This search looked for the share of Se replaced by S that gave PbSe (single layer) a band gap of 1.38 eV, within 0.02 eV. The band gap was calculated with PBE, using GPAW 26.7.0. We were able to run the calculations at 0, 25, 50, 75 and 100 % and at no other settings.

The first setting tried was 75 %, and the result was 1.55 eV. The value was above the target. Since one run could not show the direction, a second run was made at 100 %, which gave 1.66 eV. The last two runs, joined by a straight line, pointed to about 36 %. Since the nearest available setting was 25 %, the run was made there. It gave 1.30 eV. From a straight line through the two most recent runs, the target lay at about 42 %. The next run was made at 50 %, the nearest available setting, and gave 1.39 eV. As this was close enough to 1.38 eV, the search was finished.